**The mean nearest-neighbour distance of crystals of space group P3m1: a screening study**

Which of 17 crystals of space group P3m1 has a mean nearest-neighbour distance of 2.908 Å, within 0.030 Å? We calculate the mean nearest-neighbour distance with PBE in VASP, one candidate at a time.

We already have the mean atomic mass for each crystal, as follows.

```
candidate     mean atomic mass (u)
Hg4TeSe2S                   140.00
Mn2Zn2Te3Se                  87.80
Ta2NbCo8Mo                   85.19
La3Sc2InN6                   58.79
In4Sb3As                    112.44
Cu7Ag2Sn2Bi                  92.25
B3AsPN                       25.39
GaIn2As2P                    80.03
MgGeO2                       32.23
GaIn2Sb2P                    95.64
TiAlAg                       60.91
Al4In2Sb4AsP                 77.54
B8Sb3As2P3                   43.41
TaCoRe                      142.03
Y2Au2GeSn                   127.18
HfTi2Mo3N6                   53.84
InAg2Au                     131.88
```

Among crystals of space group P3m1, a higher mean atomic mass has mostly gone with a larger mean nearest-neighbour distance in earlier results. This guides which candidate to try next.

Starting with In4Sb3As, we obtain 2.798 Å. The value is too low. Y2Au2GeSn, whose mean atomic mass is higher at 127.18 u, comes next and gives 2.833 Å. Since the result is below the target, the next candidate should have a higher mean atomic mass. We choose InAg2Au (131.88 u), which gives 2.922 Å. This crystal meets the target within the tolerance, and no further candidates need to be checked.